**The ionisation energy of films with (100) faces and the selection of a candidate**

To find which of 14 films with (100) faces reaches an ionisation energy of 7.019 eV within 0.100 eV, the candidates are calculated one by one with LDA in CP2K 2026.2.

Earlier calculations give the band gap of each candidate, as listed below.

```
candidate         crystal structure                     film  band gap (eV)
VAlO4(100)                    I-4m2                    5.5 Å           0.61
SiGe(100)                      Iba2          6.8 Å, H-capped           0.61
MgGe3SnO8(100)                    –  10 Å, Sn at the surface           3.40
In3SbAsP(100)                  Imm2                    8.6 Å           0.61
GaAlP2(100)                   P-4m2                    9.6 Å           0.83
Al2O3(100)                     C2/m                   17.0 Å           4.46
Sc2GeTe2Se2(100)               Imm2                    5.6 Å           0.47
Sn2SeS(100)                  Pmn2_1                    4.1 Å           0.69
B3AsN2(100)                    Imm2                    7.1 Å           1.35
HgSO4(100)                   Pmn2_1                   13.1 Å           1.47
Ca2ZnN2(100)                 I4/mmm                    3.6 Å           0.60
AlGa4Sb5(100)                  Imm2                    8.7 Å           0.59
Si3Ge(100)                     Fmm2          9.7 Å, H-capped           0.98
GaIn2N3(100)                 Cmc2_1                   10.4 Å           0.57
```

Among films with (100) faces, a larger band gap has mostly gone with a higher ionisation energy in earlier results, and the choice of candidates follows this.

The first candidate is B3AsN2(100), with an ionisation energy of 5.829 eV. Too low a result points to a larger band gap, and MgGe3SnO8(100), at 3.40 eV, is calculated next, yielding 6.387 eV. Next comes Al2O3(100), chosen for its larger band gap of 4.46 eV because the last result was too low, and it yields 7.046 eV. Here the tolerance is met, and this crystal is the one that was looked for.